At which biaxial strain in the (0001) plane does the minimum direct gap of GaInO3 (P6_3/mmc) reach 3.837 eV, within 0.010 eV? Calculations with PBE0@PBE in GPAW 26.7.0 answer this. The structures were not relaxed with the method used here. They were relaxed with PBE first. Results can be obtained at -1.6, -0.8, 0, +0.8 and +1.6 % only.

The first run, at +0.8 %, gives 3.685 eV.

The value is below the target. With one point the direction is unknown. A second run at -0.8 % gives 3.831 eV.

This meets the target of 3.837 eV. The search took two runs.